Screening crystals that contain lithium for a given formation energy

A formation energy of −2.257 eV/atom, within 0.080 eV/atom, is sought among 11 crystals that contain lithium. Candidates are calculated one after another with LDA in SIESTA 5.4.2.

Earlier calculations provide the mean nearest-neighbour distance of all candidates. They are collected in the table below.

| candidate | mean nearest-neighbour distance (Å) |
|---|---|
| LiAgGe (P6_3/mmc) | 2.646 |
| Li2O (rutile) | 1.866 |
| Li8NbO6 (R-3) | 1.899 |
| LiZnGe (P6_3mc) | 2.556 |
| Li2As3 (C2/m) | 2.455 |
| LiAlSe2 (I-42d) | 2.415 |
| SrLi2Nb2O7 (I4/mmm) | 2.016 |
| CaLi2SnO4 (P-3m1) | 2.080 |
| LiScAuSn (F-43m) | 2.830 |
| NaLi2Te3 (P-62m) | 2.945 |
| Na7LiSe4 (P-43m) | 2.827 |

Among crystals that contain lithium, a larger mean nearest-neighbour distance mostly goes with a higher formation energy, according to earlier results. The search made use of this.

The search begins with NaLi2Te3, which gives −0.706 eV/atom. This exceeds the target. LiAlSe2 is chosen next, since its mean nearest-neighbour distance of 2.415 Å is smaller. The result is −1.123 eV/atom. The result is above the target. So the next candidate has a smaller mean nearest-neighbour distance: SrLi2Nb2O7, at 2.016 Å. It gives −3.121 eV/atom. By a linear estimate, the target lies at a mean nearest-neighbour distance of about 2.189 Å. The nearest candidate left is CaLi2SnO4 (2.080 Å). It gives −2.304 eV/atom. The value for CaLi2SnO4 is −2.304 eV/atom, which meets the target of −2.257 eV/atom. Four runs were needed.